At what biaxial strain in the (001) plane does the density of BaAl4 (I4/mmm) reach 3.380 g/cm³, within 0.009 g/cm³? To be settled by PBE calculations in VASP. We are restricted to 0, +1.5, +3 and +4.5 %. Any other setting cannot be run.

Began at 0 % and got 3.444 g/cm³. +3 % next, because the value is too high and stretching a crystal usually lowers its density. Result: 3.316 g/cm³.

Drawing a straight line through the last two points puts the target near +1.5 %. The closest setting on offer is +1.5 %. Result: 3.374 g/cm³. Inside the tolerance, so search finished. Total: three runs.